### Searching crystals of three elements for a target band gap

This exercise looks for a band gap of 2.287 eV, within 0.200 eV, among 10 crystals of three elements. Candidates are run one after the other with PBE in Quantum ESPRESSO. Structure relaxation was done separately, with LDA, before these runs.

For guidance we use the mean atomic mass, which is known for all candidates:

| candidate | structure | mean atomic mass (u) |
|---|---|---|
| NbAlRu2 | P4/mmm | 80.51 |
| ScAlO3 | R-3 | 23.99 |
| AuPdSn8 | C222 | 125.31 |
| Rb2TeCl6 | Fm-3m | 56.80 |
| SnAs2O7 | P2_1/c | 38.05 |
| Hg2GeSe4 | I-42m | 112.81 |
| HfGa6Fe6 | Immm | 71.68 |
| Cs2ZrF6 | P-3m1 | 52.34 |
| PdPt3Si4 | Pm | 100.50 |
| HfTiSi2 | Pmc2_1 | 70.63 |

For crystals of three elements, earlier results link a higher mean atomic mass to a smaller band gap in most cases. The choice of candidates follows this rule. We start with Cs2ZrF6 and obtain a band gap of 7.270 eV. We need a lower value and therefore a higher mean atomic mass. The next candidate, Hg2GeSe4 (112.81 u), yields 0.516 eV. Drawing a straight line through the last two results gives a mean atomic mass of about 96.95 u for the target. Next, then, is PdPt3Si4 (100.50 u), with 0.000 eV. PdPt3Si4 does not follow the rule of thumb: its result lies further from the target. Other factors besides the mean atomic mass matter, so we continue. We need a higher value and therefore a lower mean atomic mass. The next candidate, HfTiSi2 (70.63 u), yields 0.000 eV. We need a higher value and therefore a lower mean atomic mass. The next candidate, Rb2TeCl6 (56.80 u), yields 2.319 eV. With this result the target of 2.287 eV is met, and the search among the crystals is complete.